The task is to find, among 11 crystals of space group Cm, a crystal whose maximum zone-centre phonon frequency without LO shift is 170 cm⁻¹ to within 20 cm⁻¹. Each candidate is calculated separately using UPET with PET-OMat-S.

Before choosing, I collected the volume per atom of each candidate from earlier calculations, as shown in the following table.

```
candidate    volume per atom (Å³)
CdCu3O4                      12.7
Si6Sn5C                      22.3
TaNb3Bi2As2                  20.6
Ga2In4As3P3                  26.0
W2SiGe3                      18.9
GeSn6C                       29.3
AlGa5As2P4                   21.8
Ge5SnTe4Se2                  27.8
MgVPO6                       12.8
Mn2BiSbO6                    13.5
Zn3Cd3Te5Se                  31.8
```

Earlier results for crystals of space group Cm indicate that the maximum zone-centre phonon frequency without LO shift tends to be lower when the volume per atom is larger, so I chose candidates with this in mind. First I calculated GeSn6C, and the maximum zone-centre phonon frequency without LO shift is 510 cm⁻¹. The value is above the target. I therefore chose Zn3Cd3Te5Se, with its larger volume per atom of 31.8 Å³, and got 184 cm⁻¹. This is the crystal I was looking for, so the search ends after two runs.